Target: a lattice parameter c of 4.528 Å for Al2CoNi (P2_1), within 0.005 Å. Parameter: pressure. Method: PBEsol in the unnamed plane-wave code. Only the settings 0, 3, 6 and 9 GPa can be run.

A first calculation at 0 GPa yields 4.569 Å. The last value is too high. Because pressure usually shortens the lattice parameters, the search moves to 3 GPa. The result there is 4.543 Å.

The linear estimate is 4.7 GPa. The next run is therefore at 6 GPa, and it gives 4.519 Å. Of the available settings, 3 GPa and 6 GPa are neighbours whose results lie on either side of the target of 4.528 Å, both outside the tolerance. 6 GPa gives the closest value, 4.519 Å. The target would be reached at about 4.9 GPa on a straight line between the two results.

The table below gives the complete sequence of runs.

| pressure (GPa) | c (Å) |
|---|---|
| 0 | 4.569 |
| 3 | 4.543 |
| 6 | 4.519 |